# Which of the crystals of space group Cm that contain germanium has the maximum zone-centre phonon frequency without LO shift we are after?

Among 12 crystals of space group Cm that contain germanium, we calculate the maximum zone-centre phonon frequency without LO shift of one candidate at a time with PET-MAD-S 1.6 in UPET 0.3.1, looking for one within 10.0 cm⁻¹ of 436.6 cm⁻¹. The table below collects the bulk modulus of each candidate, taken from earlier calculations.

| candidate | bulk modulus (GPa) |
|---|---|
| Ge4Sn3Te6Se | 27.75 |
| Ge5Pb3 | 48.04 |
| HfSi3Ge2C2 | 124.70 |
| VW3Si6Ge2 | 187.90 |
| NbW3Si6Ge2 | 180.64 |
| Si3Ge4Sn3 | 60.77 |
| VW2Si3Ge3 | 179.11 |
| GeSnTeS | 23.56 |
| TaW3Si6Ge2 | 180.24 |
| W3Si5Ge | 197.09 |
| Ge4Sb2IBr | 31.56 |
| Ge3Sn5Pb2 | 43.52 |

Past results for crystals of space group Cm that contain germanium point the way, since a higher bulk modulus in these crystals has mostly come with a higher maximum zone-centre phonon frequency without LO shift.

1. Our first calculation, for Si3Ge4Sn3, gives 376.3 cm⁻¹.
2. That falls short of the target, which points to a higher bulk modulus. The choice is VW2Si3Ge3, with a bulk modulus of 179.11 GPa, and it comes out at 418.3 cm⁻¹.
3. The result is below the target, so we turn to a crystal with a higher bulk modulus, namely NbW3Si6Ge2 (180.64 GPa), which gives 406.1 cm⁻¹.
4. NbW3Si6Ge2 breaks the rule of thumb. Its result lies further from the target, which shows that the bulk modulus alone does not decide the outcome. Since the value falls short, we look for a higher bulk modulus and choose VW3Si6Ge2, with 187.90 GPa. Its result is 425.6 cm⁻¹.
5. The value lies below the target. A crystal with a higher bulk modulus should help, so W3Si5Ge (197.09 GPa) is next, giving 430.2 cm⁻¹.

This is the crystal we were looking for.